You wanted to know what biaxial strain in the (001) plane brings the mean nearest-neighbour distance of SnO (P4/nmm) to 2.2482 Å, give or take 0.0020 Å. I ran revPBE+D3(BJ) calculations in CP2K to find out. We can run at -1.6, -0.8, 0, +0.8 and +1.6 %, but not at anything in between or beyond those.

A first calculation at 0 % came out at 2.2630 Å. Because stretching a crystal usually moves its atoms apart, a value that is too high tells you which side of the range to search. I therefore went to -0.8 % and got 2.2550 Å. Fitting a straight line to the last two runs points to about -1.48 %. The run at -1.6 %, as close to that as the settings allow, gave 2.2471 Å. That falls within the tolerance, so no further runs were needed.